### Searching crystals of three elements for a chosen maximum zone-centre phonon frequency without LO shift

Which of 12 crystals of three elements has a maximum zone-centre phonon frequency without LO shift of 240 cm⁻¹, within 30 cm⁻¹? We calculate the maximum zone-centre phonon frequency without LO shift one candidate at a time with PBEsol in CP2K 2026.2.

Earlier calculations give the volume per atom of each candidate, as the following table lists.

```
candidate,structure,volume per atom (Å³)
SrAlGa,P-6m2,26.428
TaFeSb,half-Heusler,17.306
CsPbCl3,cubic perovskite,36.368
LiCo2Sn,Heusler,12.964
LiScO2,R-3m,12.446
Ge7Te6Se,R3,26.696
ZnHgAs,half-Heusler,22.219
FeNiSi4,P4/mmm,12.851
LaTiAl4,P6/mmm,19.919
WMo2Si6,C222,13.360
CdPb2S3,P-3m1,24.434
NbNO5,P4/nmm,10.976
```

Earlier results on crystals of three elements guide the search. In that group, crystals whose volume per atom is larger mostly have a lower maximum zone-centre phonon frequency without LO shift.

We start with LiScO2, which gives 787 cm⁻¹. That is too high, so we take a crystal with a larger volume per atom: Ge7Te6Se, with 26.696 Å³. It gives 170 cm⁻¹. A straight line through the last two results places the target at a volume per atom of about 25.079 Å³. Among the remaining candidates, CdPb2S3 comes nearest, with 24.434 Å³, and gives 241 cm⁻¹. With this the target 240 cm⁻¹ is reached, and this crystal is our answer. The search uses three runs.